Here I looked for the pressure that gives SiSn (wurtzite) a maximum zone-centre phonon frequency without LO shift of 359.06 cm⁻¹, allowing a deviation of 2.00 cm⁻¹. All runs used PBEsol in VASP. Since the calculations can only be done at 0, 1, 2 and 4 GPa, the question really comes down to which of these settings gets closest.

A first run at 4 GPa gives 364.72 cm⁻¹. Starting at an extreme setting has a useful consequence here: the value was too high, so every remaining candidate lies on the same side. The next run used 2 GPa and returned 353.92 cm⁻¹. The search ends without a match. The target of 359.06 cm⁻¹ falls between the results for the neighbouring settings 2 GPa and 4 GPa, and both miss it by more than the tolerance. 2 GPa comes closest, with 353.92 cm⁻¹. Interpolating linearly, the target would be reached at roughly 3.0 GPa.